## Adjustment of share of I replaced by Cl for a prescribed maximum zone-centre vibration frequency of CuI (zinc blende)

For CuI (zinc blende), the share of I replaced by Cl is to be found at which the maximum zone-centre vibration frequency equals 225.02 cm⁻¹ to within 5.00 cm⁻¹. The question is answered by calculations with r2SCAN, using GPAW. No settings other than 0, 25, 50, 75 and 100 % were considered in the calculations.

A first run is made at 50 %. It gives 207.17 cm⁻¹. The value is too low. Since one run does not show which way to go, a second run is made at 100 %. It gives 251.54 cm⁻¹. The target is estimated at about 70 % by a straight line through the two latest runs. The nearest setting that can be used is 75 %, and it gives 228.15 cm⁻¹. The deviation from the target is within the tolerance. The search was therefore closed.